Determination of the biaxial strain in the (001) plane at which Na2La2Si3O10 (I4/mmm) attains a given band gap

The band gap of Na2La2Si3O10 (I4/mmm) is to be brought to 2.8 eV, with a tolerance of 0.1 eV, by varying the biaxial strain in the (001) plane. All values are obtained from r2SCAN calculations in VASP 6.6.1. Only a limited set of settings is available for the calculations, namely -2.4, -1.6, -0.8 and 0 %.

First, the calculation is carried out at 0 %. The result is 3.4 eV. The first run is made at an extreme setting and yields a value that is too high. The remaining settings all lie on one side of it, so -0.8 % is chosen next. The result is 3.2 eV. Drawing a straight line through the two most recent results places the target at about -2.40 %. The calculation is carried out at -2.4 %, the setting closest to this, giving 2.8 eV. Since this lies within the tolerance, no further run is needed.